The task was to find the strain along [100] under uniaxial stress that brought the mean nearest-neighbour distance of Ba2HfTiO6 (P4/mmm) to 2.142 Å, within 0.001 Å. Calculations were done with PBEsol in ABINIT. The search was limited to the settings for which runs were possible, namely -3.6, -2.4, -1.2 and 0 %.

The first run, at −2.4 %, gave 2.151 Å.

−3.6 % came next and gave 2.142 Å. It was chosen because the value had been too high and stretching a crystal usually moves its atoms apart.

It was within the tolerance, so the search stopped there.